## A target formation energy among crystals of space group I-4m2

Which of 10 crystals of space group I-4m2 reaches a formation energy of -3.31 eV/atom, within 0.06 eV/atom, is settled by calculation. With r2SCAN in VASP 6.6.1, the candidates are treated one at a time. For each candidate, the mean nearest-neighbour distance is already known from previous calculations, and the table below gathers them.

| candidate | mean nearest-neighbour distance (Å) |
|---|---|
| SiPb | 2.899 |
| GeSb2Te2Se2 | 2.883 |
| ZrTiW2N4 | 2.153 |
| HfMoN | 2.164 |
| Ga2In3P5 | 2.465 |
| Y2VPO8 | 1.741 |
| GaSb | 2.843 |
| W2Ge3C5 | 1.990 |
| RbCd2AsSe | 2.757 |
| Mg3Hg2Te5 | 2.810 |

For crystals of space group I-4m2, previous results indicate that the mean nearest-neighbour distance and the formation energy tend to rise together, those with a larger mean nearest-neighbour distance mostly having a higher formation energy. We use this to pick candidates.

Starting with Mg3Hg2Te5, we find a formation energy of -0.70 eV/atom.

Too high. Following the rule of thumb, we choose Y2VPO8, whose mean nearest-neighbour distance of 1.741 Å is smaller, and find -3.33 eV/atom.

Its result lies within the tolerance of the target, so this is the crystal sought, found after two runs.